### Tuning the mean nearest-neighbour distance of CoPdSi2 (P2_1) by biaxial strain in the (001) plane

At which biaxial strain in the (001) plane does the mean nearest-neighbour distance of CoPdSi2 (P2_1) come to 2.371 Å, within 0.002 Å? We answer this with calculations using PET-OMat-S in UPET. The setup permits runs at -4.5, -3, -1.5 and 0 %. No intermediate or further settings enter the calculation.

The first run, at 0 %, gives 2.399 Å.

So far the value is too high. We know that stretching a crystal usually moves its atoms apart. The next run therefore uses -1.5 % and returns 2.389 Å.

The last two runs define a line that meets the target at roughly -4.2 %. We take the nearest setting, -4.5 %, and get 2.352 Å.

A straight line through the two latest runs points to about -3.0 %. The closest available setting, -3 %, returns 2.370 Å.

This is close enough to the target of 2.371 Å, and the protocol ends after four runs.